Objective: find the biaxial strain in the (0001) plane at which the density of Hf7CN6 (R-3m) reaches 13.90 g/cm³ within 0.03 g/cm³. Each run is an r2SCAN calculation in VASP 6.6.1. Runs are available only at the following settings: -2, -1, 0, +1 and +2 %.

The first run is made at 0 % and gives 13.73 g/cm³.

As stretching a crystal usually lowers its density, a value that is too low indicates on which side to continue. The next run uses −2 % and yields 14.07 g/cm³.

The last two results, joined by a straight line, put the target near −1.0 %. The run is made at −1 %, the closest available setting, and gives 13.90 g/cm³.

The tolerance is met. No further runs are made.